Search over strain along [001] under uniaxial stress for a chosen volume per atom of Ga4SbAs3 (Cm)

I want the strain along [001] under uniaxial stress that brings the volume per atom of Ga4SbAs3 (Cm) to 24.07 Å³, within 0.03 Å³, and I find it through r2SCAN calculations in GPAW 26.7.0. Calculations can be run at -1.5, 0, +1.5 and +3 %, but not at values in between or beyond these.

At 0 %, the first calculation yields 24.30 Å³. At this point the result was too high. It is known that stretching a crystal usually gives it more volume, so the next run used -1.5 % and gave 24.09 Å³. That is within the tolerance, so the search stops here.